Finding a target strain normal to the plane for Cr2AgTe4 (spinel) by varying the biaxial strain in the (001) plane

Using PET-OMat-S in UPET 0.3.1, we calculate the strain normal to the plane of Cr2AgTe4 (spinel) at several settings of the biaxial strain in the (001) plane, looking for the one that gives 0.519 % within 0.100 %. Runs are available at -1, -0.5, +0.5 and +1 % and at no other settings.

Starting at +0.5 %, the calculation returns -0.658 %. A value that is too low can be corrected with some basic physics: a crystal that is stretched in a plane usually gets thinner across it. So we move to -0.5 %. This gives 0.558 %. This lies within the tolerance, so we are done. If we interpolate between our runs, the setting that gives exactly 0.519 % is about -0.468 %.